We search 12 crystals that contain germanium for a degree of spin polarisation near the Fermi level of 4.41 %, within 1.00 %. One candidate is calculated at a time, with PBE in SIESTA 5.4.2. Structure relaxation was done with PBEsol prior to the calculations listed here. The table lists the mean atomic mass of each candidate. These values are already known.

```
candidate	mean atomic mass (u)
CaMn2Ge2 (I4/mmm)	59
Mn6GeSnC2 (P4/mmm)	54
Zr3Co3SiGe2 (P-6)	69
Sc2NiGeN4 (P-6m2)	35
MgMnGe (P4/nmm)	51
CrFeRh4Ge2 (R-3m)	83
Hf3Co3SiGe2 (P-6)	98
VGeSnC (P3m1)	64
CrFeCu4Ge2 (R-3m)	63
Mn2CoAuGe2 (P-6m2)	85
CoGe (R-3m)	66
FeGe2 (I4/mcm)	67
```

The choice follows a trend seen in earlier results for crystals that contain germanium. When the mean atomic mass is higher, the degree of spin polarisation near the Fermi level is mostly lower.

Candidate 1 is Sc2NiGeN4, with a result of 52.64 %. This is too high. So a crystal with a higher mean atomic mass is next: Mn2CoAuGe2, with 85 u. It gives 29.51 %. Too high. We pick a candidate with a higher mean atomic mass, Hf3Co3SiGe2 (98 u). The result is 4.37 %. Hf3Co3SiGe2 meets the target of 4.41 %, with 4.37 %. The search took three runs.